**Screening crystals of space group Cmmm for a set value of longitudinal speed of sound**

Which of 13 crystals of space group Cmmm has a longitudinal speed of sound of 5.51 km/s, within 0.10 km/s? The longitudinal speed of sound is calculated with SevenNet-l3i5 in SevenNet, one candidate at a time.

For each candidate, the mean nearest-neighbour distance is already available from previous calculations.

| candidate | mean nearest-neighbour distance (Å) |
|---|---|
| AlCu2Pt | 2.58 |
| Na6BrCl5 | 2.84 |
| HfGeO4 | 1.96 |
| Al2Mo | 2.64 |
| Zr2NbSiO8 | 1.92 |
| YNiRh4 | 2.63 |
| LuMgScGe2 | 2.71 |
| Mn2GaB2 | 2.02 |
| Ca3ZnF8 | 2.16 |
| YAl3N4 | 2.08 |
| Ta3VC4 | 2.19 |
| Sc2GaInN4 | 2.22 |
| ScNbO4 | 2.02 |

Earlier results for crystals of space group Cmmm show that those with a larger mean nearest-neighbour distance mostly have a lower longitudinal speed of sound. This guides the choice.

The first candidate is Na6BrCl5. Its longitudinal speed of sound comes out as 4.21 km/s.

The result falls short of the target. The next candidate should have a smaller mean nearest-neighbour distance, and AlCu2Pt, at 2.58 Å, is chosen. It yields 4.46 km/s.

A value below the target calls for a smaller mean nearest-neighbour distance. The choice is Sc2GaInN4, whose mean nearest-neighbour distance is 2.22 Å, and its result is 7.38 km/s.

No crystal was found. The mean nearest-neighbour distance sought lies between 2.22 Å and 2.58 Å, according to the results obtained and the rule that directed the search. There is no untried candidate within these bounds. Of the crystals computed in three runs, AlCu2Pt came closest, with 4.46 km/s.